Problem: which of the 9 crystals of three elements has a formation energy of -2.46 eV/atom, to within 0.03 eV/atom? The formation energy is calculated with LDA in SIESTA, one candidate at a time. From earlier calculations, the mean nearest-neighbour distances of the candidates are as follows.

```
candidate,structure,mean nearest-neighbour distance (Å)
CuAuPd2,P3m1,2.6246
YSc2N3,P-3m1,2.2688
Zn3Te2Se,Imm2,2.5059
TaCuS3,Amm2,2.3094
AlCuAg,P3m1,2.5723
MoTeSe,Pnma,2.6247
MgSnPb,Fmmm,3.0527
LiSn2As2,R-3m,2.7116
TiAg4Se4,I-42m,2.5025
```

We are guided by earlier results for crystals of three elements: where the mean nearest-neighbour distance is larger, the formation energy is mostly higher as well.

Starting with Zn3Te2Se, the calculated formation energy is -0.32 eV/atom. The result is too high, so a crystal with a smaller mean nearest-neighbour distance comes next: YSc2N3, with a mean nearest-neighbour distance of 2.2688 Å. It gives -2.45 eV/atom. That matches the target within the tolerance, and the search is complete after two runs.